## Finding the biaxial strain in the (0001) plane that gives V2Ge2Te5 (P-3m1) a target density

For V2Ge2Te5 (P-3m1), which biaxial strain in the (0001) plane brings the density to 6.05 g/cm³, within 0.01 g/cm³? Each trial is an rVV10 calculation in the unnamed code. The available settings are -1.5, -1, -0.5 and 0 %. There are no runs at any other setting.

The first calculation, at 0 %, yields 6.01 g/cm³. We know that stretching a crystal usually lowers its density. With the current value too low, that points to −1 %, and the run there gives 6.07 g/cm³. A straight line through the last two runs reaches the target at about −0.67 %. The nearest available setting is −0.5 %, which gives 6.04 g/cm³. This lies within the tolerance of the target, and the search is done.